The question here is which of 9 crystals that contain boron has an estimated Vickers hardness of 5.59 GPa, to within 0.30 GPa. I calculated the estimated Vickers hardness of the candidates one after another with MACE-MPA-0, using MACE.

The following table gives the previously calculated bulk modulus for each candidate.

| candidate | bulk modulus (GPa) |
|---|---|
| Al2GaB3Sb6 (P3m1) | 67 |
| InBP2 (R3m) | 72 |
| AlB3P2N2 (P3m1) | 175 |
| Al2GaB3As6 (P3m1) | 75 |
| B3P2N (Imm2) | 182 |
| BAs (zinc blende) | 173 |
| GaBPN (P3m1) | 104 |
| AlGa2BAs4 (Cm) | 73 |
| Al2GaB3P6 (P3m1) | 87 |

For crystals that contain boron, previous results indicate that the estimated Vickers hardness is mostly higher when the bulk modulus is higher. This guided my selection.

My first calculation was for Al2GaB3Sb6, giving 4.07 GPa. The value falls short of the target. I therefore chose a candidate with a higher bulk modulus, namely Al2GaB3P6 (87 GPa), and obtained 6.26 GPa. A linear estimate from the last two results places the target near a bulk modulus of 81 GPa. The nearest remaining candidate is Al2GaB3As6, with 75 GPa, which gave 5.41 GPa. I find that Al2GaB3As6 satisfies the target with 5.41 GPa, reached after three runs in total.